**Candidates among crystals that contain hafnium for a specified elastic constant C44**

I search 12 crystals that contain hafnium for an elastic constant C44 of 78.8 GPa ± 6.0 GPa, calculating one candidate after another with r2SCAN in GPAW.

Earlier calculations give the volume per atom of each candidate:

```
candidate              volume per atom (Å³)
HfIr (P4/mmm)                          17.3
HfTaGe2 (P4/mmm)                       18.8
HfTaB2 (P4/mmm)                        13.0
HfAl (P4/mmm)                          18.7
Hf3TaC4 (Pm-3m)                        12.1
HfNiSi (half-Heusler)                  15.9
HfTaSi2 (P4/mmm)                       18.0
HfAl2 (cubic Laves)                    17.1
HfZn2 (cubic Laves)                    16.1
HfC (rock salt)                        12.5
HfZn (CsCl type)                       17.7
HfPdSn (half-Heusler)                  21.1
```

Among crystals that contain hafnium, a larger volume per atom has mostly gone with a lower elastic constant C44 in earlier results. This guides which candidate I try next.

Starting with HfZn, I obtain 87.8 GPa. That is too high, so I turn to a crystal with a larger volume per atom: HfAl, at 18.7 Å³. It gives 107.1 GPa. HfAl moved the result further from the target, so the volume per atom alone is not a reliable guide. With the result too high, HfPdSn is chosen for its larger volume per atom of 21.1 Å³. It returns 74.8 GPa. It matches the target of 78.8 GPa, and I stop after three runs.